How the density of Hf5Se4S6 (P3m1) depends on biaxial strain in the (0001) plane: status of the search

My target is a density of 6.920 g/cm³ for Hf5Se4S6 (P3m1), with a tolerance of 0.020 g/cm³. I vary the biaxial strain in the (0001) plane and calculate each setting with SevenNet-0+D3(BJ) in SevenNet. I have set up calculations at -2, -1, 0, +1 and +2 % only. Settings between these values are not possible.

I started at 0 %, which gives 6.960 g/cm³.

The value so far was too high. Since stretching a crystal usually lowers its density, I moved to +1 %, on the side this points to, and obtained 6.867 g/cm³.

The results for 0 % and +1 %, two neighbouring settings, bracket the target of 6.920 g/cm³, but both are outside the tolerance, so the search ends without a match. My closest result is 6.960 g/cm³, for 0 %. A straight line between the two results meets the target at about +0.4 %.